### CuAg4AuSn4 (Pm): finding the right pressure for a target density

What pressure puts the density of CuAg4AuSn4 (Pm) at 8.81 g/cm³? Within 0.03 g/cm³ is good enough. We try settings one by one with PET-OMat-S in UPET. The choices are 0, 1, 2 and 4 GPa. Those are the only settings we can run.

Start with 1 GPa. It comes out at 8.95 g/cm³. Our value is too high. Because pressure raises the density, the next step is 0 GPa. It gives 8.81 g/cm³. That is within the tolerance. We stop here.